I ask at which biaxial strain in its plane the band gap of CdGeI6 (single layer) reaches 0.372 eV, within 0.007 eV, and answer it with PBEsol calculations in VASP 6.6.1. For this question I am restricted to runs at -0.8, 0, +0.8 and +1.6 %.

Beginning with 0 %, I get 0.418 eV. Too high. To find the direction I need a second point, and at +0.8 % I obtain 0.463 eV. Drawing a straight line through the two latest results, I expect the target at roughly −0.82 %. The nearest setting I can use is −0.8 %. It gives 0.368 eV. This meets the target of 0.372 eV within the tolerance, so no further run is needed.